**Finding the strain along [1-100] under uniaxial stress that gives Bi6Te5Se (P3m1) a set volume per atom**

The volume per atom of Bi6Te5Se (P3m1) depends on the strain along [1-100] under uniaxial stress. We look for the setting that gives 32.77 Å³, within 0.02 Å³. Each run uses PBE+D3(BJ) in VASP. We restrict the search to the settings we can compute, which are -2, -1, 0, +1 and +2 %.

The first run, at 0 %, gives 32.86 Å³.
Here stretching a crystal usually gives it more volume. Our result is too high, so -2 % is the sensible next step. It yields 32.66 Å³.
The last two runs give a linear estimate of about -0.9 %. We choose -1 %, the closest setting, and find 32.76 Å³.
That is close enough to 32.77 Å³, and we stop here after three runs.

Each run from the steps above has one row in the table. The rows follow the order of the runs.

```
strain (%)	volume per atom (Å³)
0	32.86
-2	32.66
-1	32.76
```